Task: search 8 crystals of space group F-43m for a maximum zone-centre phonon frequency without LO shift of 154.00 cm⁻¹ within 20.00 cm⁻¹, running PBE in VASP for one candidate at a time.

Below, mean nearest-neighbour distance for each candidate, taken from earlier calculations.

| candidate | mean nearest-neighbour distance (Å) |
|---|---|
| NbMnAlCo | 2.5729 |
| TaMnAlCo | 2.5721 |
| MgScTlAg | 3.0156 |
| VMnAlCo | 2.4825 |
| Mg2InTl | 3.2218 |
| CsRbSnCl6 | 2.7580 |
| Zr5SiN8 | 2.0238 |
| Li4FeF7 | 1.8605 |

Use the trend found earlier for crystals of space group F-43m: a larger mean nearest-neighbour distance mostly means a lower maximum zone-centre phonon frequency without LO shift.

First, Li4FeF7. Its maximum zone-centre phonon frequency without LO shift comes out as 641.05 cm⁻¹. This is too high, so a crystal with a larger mean nearest-neighbour distance comes next: MgScTlAg, with a mean nearest-neighbour distance of 3.0156 Å. It gives 198.69 cm⁻¹. The last two results, on a straight line, meet the target at a mean nearest-neighbour distance of about 3.1323 Å. Nearest among those left: Mg2InTl, 3.2218 Å, giving 159.71 cm⁻¹. This is the crystal sought, found after three runs.